The biaxial strain in the (001) plane at which the volume per atom of BaTiO3 (cubic perovskite) reaches 12.4 Å³ within 0.1 Å³ is sought. It is determined by PBE calculations with VASP. Runs are restricted to -4.5, -3, -1.5 and 0 %, and no other settings can be used.

Starting at -1.5 %, the result is 12.9 Å³. It is known that stretching a crystal usually gives it more volume. With the current value too high, -3 % was therefore chosen next, and 12.7 Å³ was obtained.

From a straight line through the last two results, the target is expected at about -5.2 %. The run at -4.5 %, the nearest possible, gives 12.4 Å³. The target of 12.4 Å³ is thus met within the tolerance, and the search is concluded after three runs.